LiZnN (half-Heusler): minimum direct gap controlled by biaxial strain in the (110) plane

At which biaxial strain in the (110) plane does LiZnN (half-Heusler) attain a minimum direct gap of 0.734 eV, to within 0.007 eV? This was determined from PBE+D3 calculations performed with SIESTA 5.4.2. Calculations are available only at the following settings: -0.8, 0, +0.8 and +1.6 %.

An initial calculation at 0 % yields 0.716 eV. The result is too low. Because one run does not reveal the trend, a further calculation at +1.6 % was carried out, giving 0.556 eV. Since the last step increased the deviation, we turned to the other side, at −0.8 %, which gives 0.750 eV. Although the target of 0.734 eV is bracketed by the results at the adjacent settings −0.8 % and 0 %, neither result lies within the tolerance. Of the two, −0.8 % comes closest, giving 0.750 eV. Interpolating linearly between them places the target near −0.42 %.

For reference, all calculations are collected below in the sequence in which they were carried out.

| strain (%) | minimum direct gap (eV) |
|---|---|
| 0 | 0.716 |
| 1.6 | 0.556 |
| −0.8 | 0.750 |